Finding a target effective hole mass among crystals of three elements

We search 12 crystals of three elements for an effective hole mass of 0.8 mₑ, within 0.1 mₑ. The calculations use r2SCAN in the unnamed code. One candidate is done at a time.

From earlier calculations, the band gap is known for every candidate. It is listed below.

| candidate | band gap (eV) |
|---|---|
| In5AsP4 (R3m) | 0.71 |
| Ga2CdO4 (I-4) | 2.35 |
| Cs3RbF4 (Pm-3m) | 6.00 |
| AlGa4Sb5 (R3m) | 0.54 |
| CdPbTe2 (Pmc2_1) | 1.10 |
| HfCdN2 (I4_1/amd) | 1.00 |
| HfSi4C5 (P3m1) | 1.36 |
| AlGa2N3 (Imm2) | 2.96 |
| Cr2CdS4 (spinel) | 1.32 |
| AlGa2Sb3 (I-4m2) | 0.78 |
| Al5InP6 (P31m) | 2.19 |
| Cd5Te4Se (R3m) | 0.83 |

Among crystals of three elements, earlier results link the two properties. When the band gap is larger, the effective hole mass is mostly larger. The choice follows this. Cs3RbF4 is calculated first. It gives 1.9 mₑ. Since the result is too high, the next candidate has a smaller band gap. This is Ga2CdO4, with 2.35 eV. Its result: 0.8 mₑ. This crystal matches the target 0.8 mₑ. The search stops after two runs.